You wanted to know at which share of In replaced by Al InSe (R3m) has a maximum gap near the Fermi level of 0.942 eV, to within 0.020 eV. I ran HLE17 in VASP at several settings to find out. Before these calculations, I relaxed the structures with HSE06+D3. Only 0, 7.14, 12.5 and 25 % are available as settings for these runs.

The first run, at 12.5 %, gave 1.109 eV. Too high, but with only one run I couldn't tell which way to move. A second run at 0 % gave 0.942 eV. With that, the target of 0.942 eV is met within the tolerance, and the search is done.